Which of the crystals of space group Pm-3m has the wanted shear modulus: work so far

Which of the 12 crystals of space group Pm-3m reaches a shear modulus of 179.66 GPa, within 6.00 GPa? We answer this by calculating candidates one at a time with r2SCAN in the unnamed plane-wave code.

We start from the mean nearest-neighbour distance of each candidate, which earlier calculations provide:

\begin{tabular}{lr}
\hline
candidate & mean nearest-neighbour distance (Å) \\
\hline
TaMo3C4 & 2.1937 \\
BaB6 & 1.9540 \\
Cs3RbF4 & 2.9671 \\
Ti3CdC & 2.2861 \\
Sc3InC & 2.4595 \\
WO & 2.0582 \\
TaO & 2.1042 \\
CaSn3Se3S & 2.9769 \\
Ti3SnC & 2.2901 \\
Yb4Se3S & 2.8807 \\
Ti4Fe8SnC3 & 2.3530 \\
Ce3ZrO8 & 2.2749 \\
\hline
\end{tabular}

Earlier results for crystals of space group Pm-3m show that those with a larger mean nearest-neighbour distance mostly have a lower shear modulus. We use this to guide the choice of candidates.

Our first calculation was for CaSn3Se3S. Its shear modulus is 30.29 GPa.

Since the value is too low, we picked TaO, which has a smaller mean nearest-neighbour distance of 2.1042 Å. The result is 178.91 GPa.

This crystal is the one we were looking for, so the search stops here.